Finding the pressure that gives BP (wurtzite) a chosen band gap

For BP (wurtzite), we search for the pressure that brings the band gap to 1.008 eV, accepting any result within 0.010 eV. All runs use WC in SIESTA. Runs are available at 0, 2.5, 5, 7.5 and 10 GPa and at no other settings.

Starting at 10 GPa, we get a result of 0.763 eV.
With the starting setting at the edge of what is available and its result below the target, the search can only proceed in one direction. It moves to 7.5 GPa, where the calculation returns 0.822 eV.
Drawing a straight line through the last two points puts the target near -0.4 GPa. We run the closest available setting, 0 GPa, and obtain 1.013 eV.
With this result inside the tolerance, we stop after three runs.

All runs discussed so far are collected in the following table, in the order they were carried out.

```
pressure (GPa),band gap (eV)
10,0.763
7.5,0.822
0,1.013
```